Task: find the thickness of a film with (11-20) faces at which the surface energy of NbSiC2 (R3m) reaches 1.658 J/m², within 0.006 J/m². Calculations with SevenNet-l3i5 in SevenNet answer this. Permitted settings for the runs are 4.8, 6.4, 8 and 9.6 Å. Intermediate values are not available.

The search begins at 9.6 Å, with a result of 1.638 J/m². The opening run at the end of the available range fell short of the target. With one side excluded, 6.4 Å is tried next. It gives 1.722 J/m². Next is 8 Å, between 6.4 Å and 9.6 Å, which bracket the target. It gives 1.654 J/m². The result lies within the tolerance, and no further runs are needed.